To find the biaxial strain in the (001) plane at which Pt3IrSi4 (Pm) has a density of 12.58 g/cm³ within 0.01 g/cm³, runs at several settings are calculated with MACE-MPA-0 in MACE 0.3.16. Calculations are available only at -2.25, -1.5, -0.75 and 0 %.

The first run, at 0 %, gives 12.29 g/cm³. So far the value is too low. It is known that stretching a crystal usually lowers its density, and this points to -1.5 % as the next setting. The calculation there gives 12.48 g/cm³. By a linear estimate from the last two runs, the target lies at about -2.29 %. The closest setting that can be used is -2.25 %, and it gives 12.58 g/cm³. The result is within the tolerance, and with that the search is complete after three runs.